The task is to find which of 12 crystals that contain lead has a shear modulus of 90.08 GPa, within 3.00 GPa. We calculate the shear modulus for one candidate at a time with r2SCAN in the unnamed code.

Here are the formation energies of the candidates, all from earlier calculations.

```
candidate          structure  formation energy (eV/atom)
RbPb2AsBr2             P-6m2                      -1.011
PbZrO3      cubic perovskite                      -2.659
ScVPb2O6                Amm2                      -2.393
RhPb               NiAs type                      -0.150
PbTiO3      cubic perovskite                      -2.520
FeCo2Pb              Heusler                       0.275
CdPb5S6                 C2/m                      -0.688
CaHf2PbO6             P4/mmm                      -3.099
BaTaAlPbO6             F-43m                      -2.863
Sr3Cu2PbO6               P-1                      -1.972
PbTe               rock salt                      -0.513
HfTi2Pb3O9                Cm                      -2.611
```

The choice is guided by what earlier results show for crystals that contain lead: where the formation energy is higher, the shear modulus is mostly lower.

1. We start with ScVPb2O6, which gives 36.69 GPa.
2. Too low. We pick CaHf2PbO6, whose formation energy is lower at -3.099 eV/atom, and obtain 91.22 GPa.

With this result, the crystal we were after has been found.